Which biaxial strain in the (001) plane gives WSi2 (I4/mmm) a volume per atom of 13.554 Å³, within 0.020 Å³? Runs with r2SCAN in VASP are used to find it. Runs are available only at -0.5, 0, +0.5 and +1 %.

Starting at 0 %, the calculation gives 13.429 Å³. The last result was too low. The next setting was chosen on the side indicated by a known effect. That effect is that stretching a crystal usually gives it more volume. With +1 %, the value is 13.654 Å³. A straight line through the last two results meets the target near +0.56 %. The run at +0.5 % gives 13.541 Å³. This is within the tolerance of the target, so the search stops.